**Search among crystals of two elements for a target elastic constant C11**

Among 14 crystals of two elements, we look for one with an elastic constant C11 of 570 GPa within 20 GPa. The elastic constant C11 is calculated for one candidate at a time with RPBE in VASP 6.6.1. Previous calculations give the mean nearest-neighbour distance of all candidates. They are shown in the following table.

```
candidate    structure  mean nearest-neighbour distance (Å)
HfN          rock salt                               2.2801
AlCo         CsCl type                               2.4875
WN2              P-6m2                               1.6551
GeTe         rock salt                               3.0366
ZrN          rock salt                               2.3097
SiGe       zinc blende                               2.4483
GaAs       zinc blende                               2.5149
InP        zinc blende                               2.6051
NbAs            I4_1md                               2.6513
ScBi         rock salt                               3.0505
CoSi2         fluorite                               2.3310
ZnCu         CsCl type                               2.6035
CoSi         CsCl type                               2.4267
RuGe         CsCl type                               2.6462
```

Earlier results for crystals of two elements show that those with a larger mean nearest-neighbour distance mostly have a lower elastic constant C11. This guides the choice among the candidates.

Starting with InP, the result is 81 GPa. This result is too low, so the next candidate should have a smaller mean nearest-neighbour distance. It is WN2, with a mean nearest-neighbour distance of 1.6551 Å, and gives 567 GPa. This crystal is the one that was sought. Its value matches the target of 570 GPa within the tolerance.